At which strain along [111] under uniaxial stress does InAs (zinc blende) have a transverse strain of -0.367 %? We accept a deviation of 0.040 %. The calculations use PET-OMat-S+D3(BJ) in UPET 0.3.1. Pick the setting from this list: -1.5, -0.75, +0.75 and +1.5 %. Other values cannot be run.

We start at +0.75 %. The result is -0.183 %.
The value so far is too high. Since a crystal that is stretched in one direction usually shrinks across it, we move to +1.5 %. It gives -0.353 %.
That meets the target of -0.367 %. No more runs are needed.